## A prescribed volume per atom for Zr2SN2 (P-3m1) and the biaxial strain in the (0001) plane required to reach it

The biaxial strain in the (0001) plane at which the volume per atom of Zr2SN2 (P-3m1) attains 14.629 Å³, to within 0.050 Å³, is to be determined. For this purpose, calculations are carried out with PBEsol using VASP. The settings open to calculation are restricted to -1.5, 0, +1.5 and +3 %.

The starting point is 0 %, for which 14.256 Å³ is found. Because the current result is too low and stretching a crystal usually gives it more volume, the search proceeds to +1.5 %. The value found there is 14.515 Å³. The direction of the last step was correct, but its size was too small. At +3 %, further along, 14.771 Å³ is obtained. Although the results for the neighbouring settings +1.5 % and +3 % lie on either side of the target of 14.629 Å³, both fall outside the tolerance. The best available result is therefore that for +1.5 %, namely 14.515 Å³. If the result is assumed to vary linearly between +1.5 % and +3 %, the target corresponds to about +2.2 %.